## Formation energy as a selection criterion for crystals of space group P-3m1

A crystal is sought among 11 crystals of space group P-3m1 whose formation energy lies within 0.0900 eV/atom of -1.0459 eV/atom. The candidates are calculated in turn with PBE, run in the unnamed plane-wave code.

For each candidate, the table lists the mean nearest-neighbour distance obtained in earlier calculations.

```
candidate,mean nearest-neighbour distance (Å)
Sr3CaNb2O9,2.1344
Al3Pt2,2.5317
Mn2CoO3,2.1801
CsScMo2O8,1.9319
NiCu3Pt2,2.5955
Ba3ZrHf2O9,2.2787
Ba3ZrRu2O9,2.1909
TiTaAlC,2.3291
ScGaAu2S4,2.3573
HfCu2GeO4,1.9167
CaLa3Sn2,3.3385
```

The choice is guided by a trend seen in earlier results for crystals of space group P-3m1: where the mean nearest-neighbour distance is larger, the formation energy is mostly higher.

The calculation for CsScMo2O8, the first candidate, gives a formation energy of -2.4568 eV/atom. The value is too low. Moving to a larger mean nearest-neighbour distance, we calculate Al3Pt2, whose mean nearest-neighbour distance is 2.5317 Å, and obtain -0.9927 eV/atom. This matches the target of -1.0459 eV/atom within the tolerance. The crystal sought has been found.